## Progress on a search of crystals that contain titanium by maximum zone-centre phonon frequency without LO shift

This search covers 10 crystals that contain titanium. The aim is a maximum zone-centre phonon frequency without LO shift of 237.7 cm⁻¹, with a tolerance of 20.0 cm⁻¹, and the maximum zone-centre phonon frequency without LO shift is computed with SevenNet-l3i5+D3(BJ) in SevenNet for one candidate at a time.

The candidates and their known mean atomic mass are listed in the table.

```
candidate   structure  mean atomic mass (u)
BaMgTi2O6         R3m                 35.34
TiPtSe2S2          Pm                 77.50
MgTiO3           C2/m                 24.03
TiSnPb2O6      P4/mmm                 67.70
La2Ti2O7       Cmc2_1                 44.14
HfTiCl8            P2                 51.00
HfTi2Pb3O9       Cmmm                 69.32
ZrTiPb2O6        Pmm2                 64.95
TiSiC2         P6_3mc                 24.99
TiPbBr6          P312                 91.81
```

Among crystals that contain titanium, a higher mean atomic mass has mostly gone together with a lower maximum zone-centre phonon frequency without LO shift in earlier results. That trend helps decide which candidate to try next.

The first candidate is HfTi2Pb3O9, and its maximum zone-centre phonon frequency without LO shift comes out as 790.2 cm⁻¹. Too high. We therefore moved to a higher mean atomic mass and took TiPbBr6, with 91.81 u. It yields 231.2 cm⁻¹. The result lies close enough to 237.7 cm⁻¹, which makes this crystal the one we wanted. The search ended after two runs.